Target: volume per atom of BaS (rock salt) equal to 32.000 Å³ within 0.200 Å³, varying share of S replaced by Se. Method PBEsol, code Quantum ESPRESSO 7.5. Only 0, 25, 50, 75 and 100 % can be run, and nothing in between.

I began at 100 % and got 35.266 Å³.

Result of the first run is too high, and it was taken at the outermost setting. The search therefore continues on the only side left, with 75 %, giving 34.453 Å³.

Right direction, too short. Going further, to 25 %, gives 32.770 Å³.

The last two runs, joined by a straight line, reach the target at roughly 2 %. At 0 %, the nearest possible setting, the result is 31.898 Å³.

This meets the target within the tolerance. Total: four runs.